### Search over biaxial strain in the (001) plane for a target density in Ge11Sn5 (Pm)

This section follows a search for the biaxial strain in the (001) plane that brings the density of Ge11Sn5 (Pm) to 5.371 g/cm³, with a tolerance of 0.010 g/cm³, based on r2SCAN runs in VASP. Runs are available at -0.8, 0, +0.8 and +1.6 % and at no other settings, which means the setting in question can only be one of these.

At +1.6 %, the first value obtained is 5.295 g/cm³. It is known that stretching a crystal usually lowers its density. With the current value too low, this pointed the search toward 0 %, and the run there gave 5.437 g/cm³.

Drawing a straight line through the two most recent points puts the target at roughly +0.74 %, and the run at +0.8 %, the nearest available setting, yields 5.365 g/cm³. This lies within the tolerance, so the search ends here after three runs.

Each run mentioned above appears in the table that follows, listed in the sequence in which it was made.

| strain (%) | density (g/cm³) |
|---|---|
| 1.6 | 5.295 |
| 0 | 5.437 |
| 0.8 | 5.365 |